Which of 10 crystals that contain tungsten reaches a formation energy of -0.61 eV/atom, within 0.03 eV/atom? We answer by computing candidates in turn with rev-vdW-DF2 in VASP.

The table gives the mean nearest-neighbour distance of the candidates, taken from earlier calculations.

```json
[
  {"candidate": "WMoTe4", "structure": "Pmn2_1", "mean nearest-neighbour distance (Å)": 2.75},
  {"candidate": "WMo3Te6Se2", "structure": "Cm", "mean nearest-neighbour distance (Å)": 2.64},
  {"candidate": "WMoTe4", "structure": "P-3m1", "mean nearest-neighbour distance (Å)": 2.73},
  {"candidate": "WSeS", "structure": "Pm", "mean nearest-neighbour distance (Å)": 2.46},
  {"candidate": "WMo2Se6", "structure": "P3m1", "mean nearest-neighbour distance (Å)": 2.54},
  {"candidate": "TiWMo2Te8", "structure": "Pmm2", "mean nearest-neighbour distance (Å)": 2.74},
  {"candidate": "V2WMoS8", "structure": "P-6m2", "mean nearest-neighbour distance (Å)": 2.38},
  {"candidate": "TaWTe2S2", "structure": "Cm", "mean nearest-neighbour distance (Å)": 2.54},
  {"candidate": "ReWS4", "structure": "Cm", "mean nearest-neighbour distance (Å)": 2.40},
  {"candidate": "NbW3S8", "structure": "Cm", "mean nearest-neighbour distance (Å)": 2.42}
]
```

The choice of candidates follows a trend in earlier results for crystals that contain tungsten. There, a larger mean nearest-neighbour distance mostly comes with a higher formation energy.

The first candidate is WMoTe4 (Pmn2_1). Its formation energy comes out as -0.16 eV/atom.

The result is too high. We therefore pick a crystal with a smaller mean nearest-neighbour distance: WMo2Se6, at 2.54 Å. It gives -0.64 eV/atom.

It matches -0.61 eV/atom within the tolerance. The search ends after two runs.